Searching sulfur-doped crystals for a target gap between filled and empty levels

The aim is to find, among 14 sulfur-doped crystals, one with a gap between filled and empty levels of 3.680 eV to within 0.200 eV. Each candidate was calculated in turn with HSE06 in the unnamed code. Earlier calculations give the change in volume per atom of each candidate:

| candidate | crystal structure | defect | change in volume (%) |
|---|---|---|---|
| PbSe2 | I4/mcm | S-doped, cell of 24 atoms | −0.8 |
| Ga4CdSb4Se | R3m | S-doped, cell of 30 atoms | −0.8 |
| Ta2VO6 | P4_2/mnm | S-doped, cell of 36 atoms | 2.8 |
| YCuO2 | R-3m | S-doped, cell of 52 atoms | 1.8 |
| BaWO4 | I4_1/a | S-doped, cell of 24 atoms | 4.9 |
| Ta2O5 | Cmmm | S-doped, cell of 42 atoms | 0.4 |
| SiB3 | Imma | S-doped, cell of 32 atoms | 0.8 |
| NiO | R-3m | S-doped, cell of 28 atoms | 4.2 |
| LiTaO3 | R3c | S-doped, cell of 40 atoms | 3.7 |
| LiH3C3N3ClO3 | R3m | S-doped, cell of 56 atoms | 1.9 |
| MgSiO3 | Pnma | S-doped, cell of 40 atoms | 4.5 |
| TiBi2O5 | Cmc2_1 | S-doped, cell of 32 atoms | 3.6 |
| Ca2Ga2O5 | Ima2 | S-doped, cell of 36 atoms | 4.8 |
| Ca2PtO4 | Pbam | S-doped, cell of 28 atoms | 4.5 |

For sulfur-doped crystals, earlier results show that a larger change in volume per atom mostly goes with a larger gap between filled and empty levels. The choice of candidate follows this.

We began with S-doped NiO, which gives 4.068 eV. That is too high, so next is a crystal with a smaller change in volume per atom: S-doped LiTaO3, at 3.7 %. It gives 3.628 eV. This meets the target of 3.680 eV, so it is the crystal in question.